Mean nearest-neighbour distance of Cs4CuRhC4 (P-3m1) as a function of biaxial strain in the (11-20) plane

For Cs4CuRhC4 (P-3m1), the biaxial strain in the (11-20) plane is to be found at which the mean nearest-neighbour distance equals 2.2137 Å to within 0.0010 Å. The question is answered by calculations with PBEsol, using VASP. No settings other than 0, +1.5, +3 and +4.5 % were considered in the calculations.

A first run is made at 0 %. It gives 2.2100 Å. The next run used +3 %, which gave 2.2234 Å. This setting was chosen on the side indicated by physics, since stretching a crystal usually moves its atoms apart and the preceding value was too low. A straight line through the last two runs reaches the target at about +0.8 %. The nearest available setting is +1.5 %, which gives 2.2169 Å. The closest result, 2.2169 Å, was obtained with +1.5 %, but it lies outside the tolerance, as does the result for the other neighbouring setting. Of the two settings, 0 % and +1.5 %, neither reaches 2.2137 Å, which lies between their results. Linear interpolation gives about +0.8 %.

All runs described above are listed in the table below, in the order in which they were carried out.

```
strain (%)  mean nearest-neighbour distance (Å)
0                                        2.2100
3                                        2.2234
1.5                                      2.2169
```